Calculations with LDA in GPAW are used to identify, among 12 crystals of space group Cmmm, a crystal with a maximum atomic spin moment of 2.584 μB, within 0.100 μB. Candidates are taken one at a time. The crystal structures were relaxed beforehand with PBEsol, a different method from the one used for these values. For each candidate, the density of states near the Fermi level has been determined in earlier calculations:

```json
[
  {"candidate": "MnPt5", "DOS within 0.2 eV of the Fermi level (states/eV per atom)": 1.13},
  {"candidate": "NbVSe4", "DOS within 0.2 eV of the Fermi level (states/eV per atom)": 0.75},
  {"candidate": "MnCo2Ni5", "DOS within 0.2 eV of the Fermi level (states/eV per atom)": 1.31},
  {"candidate": "HfVSe4", "DOS within 0.2 eV of the Fermi level (states/eV per atom)": 0.67},
  {"candidate": "MnPd5", "DOS within 0.2 eV of the Fermi level (states/eV per atom)": 1.25},
  {"candidate": "FeCo", "DOS within 0.2 eV of the Fermi level (states/eV per atom)": 1.12},
  {"candidate": "MnNi5", "DOS within 0.2 eV of the Fermi level (states/eV per atom)": 1.36},
  {"candidate": "CoAg", "DOS within 0.2 eV of the Fermi level (states/eV per atom)": 1.27},
  {"candidate": "AlFe2B2", "DOS within 0.2 eV of the Fermi level (states/eV per atom)": 0.64},
  {"candidate": "Mn2GaB2", "DOS within 0.2 eV of the Fermi level (states/eV per atom)": 0.75},
  {"candidate": "MnFe2Ni5", "DOS within 0.2 eV of the Fermi level (states/eV per atom)": 1.08},
  {"candidate": "Mn2AlB2", "DOS within 0.2 eV of the Fermi level (states/eV per atom)": 0.69}
]
```

For crystals of space group Cmmm, a higher density of states near the Fermi level has in earlier results usually been accompanied by a larger maximum atomic spin moment. The next candidate was selected accordingly.

The first candidate is MnPd5, with a calculated maximum atomic spin moment of 3.608 μB. To lower the result, a candidate with a lower density of states near the Fermi level is selected: MnFe2Ni5 (1.08 states/eV per atom), giving 2.530 μB. As the result lies within the tolerance, the search ended with this crystal.